## Tuning the volume per atom of Pb2SeS (R-3m) by pressure

The aim was to find the pressure that brings the volume per atom of Pb2SeS (R-3m) to 27.022 Å³, within 0.040 Å³. I calculated it with PBEsol in VASP 6.6.1. Calculations are possible at 0, 0.5, 1 and 2 GPa only, and at no other setting.

At 1 GPa, the first run gives 26.579 Å³.

The current value is too low. From physics, pressure lowers the volume per atom. The next setting is therefore 0 GPa, and there the value is 27.034 Å³.

That result lies close enough to the target of 27.022 Å³, and the search stops after two runs.